The question is at which pressure the volume per atom of NbAlRu2 (Heusler) comes to 14.142 Å³ to within 0.020 Å³. It is answered by calculations with PBEsol in Quantum ESPRESSO. Only the settings 0, 1.5, 3 and 4.5 GPa are available for the calculations.

At 0 GPa the first result is 14.344 Å³. At this stage the result is too high, and pressure lowers the volume per atom. Setting 1.5 GPa is therefore run next. It gives 14.261 Å³.

A straight line through the last two runs reaches the target at about 3.7 GPa. The nearest available setting is 3 GPa, which gives 14.178 Å³. Right direction, insufficient step. Next run at 4.5 GPa: 14.099 Å³. At this point the search stops without success. The results for the adjacent settings 3 GPa and 4.5 GPa lie on either side of the target of 14.142 Å³, but neither is within the tolerance. Setting 3 GPa is the closer, with 14.178 Å³. Drawing a straight line between the two results gives about 3.7 GPa for the target.